A search was made for the pressure at which the lattice parameter a of NaTaN2 (R-3m) equals 3.085 Å to within 0.002 Å, using PBEsol as implemented in CP2K. Calculations are available only at 0, 2.5, 5, 7.5 and 10 GPa, so the search is confined to these settings.

The value obtained at 10 GPa, the starting point, is 3.064 Å.

Because pressure usually shortens the lattice parameters, a result that is too low points to the side of the range where 7.5 GPa lies, and the run at that setting gave 3.073 Å.

According to a linear estimate from the last two runs, the target lies near 4.2 GPa. At 5 GPa, the nearest setting available, the calculation yields 3.084 Å.

At 5 GPa, with 3.084 Å, the target of 3.085 Å is met after three runs in total.